## Searching crystals that contain magnesium for a wanted maximum atomic spin moment

Using PBE+U in VASP 6.6.1, we calculate the maximum atomic spin moment of 11 crystals that contain magnesium, one at a time, until we find one at 6.89 μB within 0.20 μB. The table below gives the volume per atom for each candidate, taken from earlier calculations.

<table>
<tr><th>candidate</th><th>structure</th><th>volume per atom (Å³)</th></tr>
<tr><td>MgTi2CrO6</td><td>P1</td><td>10.8</td></tr>
<tr><td>MgV2FeO6</td><td>P1</td><td>10.5</td></tr>
<tr><td>Mg2AlNiO5</td><td>Ima2</td><td>10.1</td></tr>
<tr><td>Eu4MgNi</td><td>F-43m</td><td>33.5</td></tr>
<tr><td>MgFeCuF6</td><td>P321</td><td>12.0</td></tr>
<tr><td>Mg4GaFeO7</td><td>P6_3/mmc</td><td>11.7</td></tr>
<tr><td>MgCoPtO4</td><td>Imma</td><td>11.3</td></tr>
<tr><td>Ca2MgV2O7</td><td>Cmc2_1</td><td>11.5</td></tr>
<tr><td>Gd2Mg17Tc4</td><td>I-42m</td><td>22.4</td></tr>
<tr><td>Cs4MgCo3F12</td><td>Im-3m</td><td>15.6</td></tr>
<tr><td>La4MgV3O12</td><td>P-1</td><td>12.5</td></tr>
</table>

Earlier results for crystals that contain magnesium show that those with a larger volume per atom mostly have a larger maximum atomic spin moment as well. We use this to guide the choice among the candidates.

First up is Mg4GaFeO7. Its maximum atomic spin moment is 4.33 μB. The value lies below the target, so we turn to Cs4MgCo3F12, whose volume per atom of 15.6 Å³ is larger. It comes out at 2.81 μB. The result for Cs4MgCo3F12 moved away from the target, against the rule of thumb, so volume per atom is not all that matters. The search goes on. We are too low, which points to a crystal with a larger volume per atom. With 33.5 Å³, Eu4MgNi fits, and it gives 6.85 μB. This crystal matches the target of 6.89 μB, so the search ends after three runs.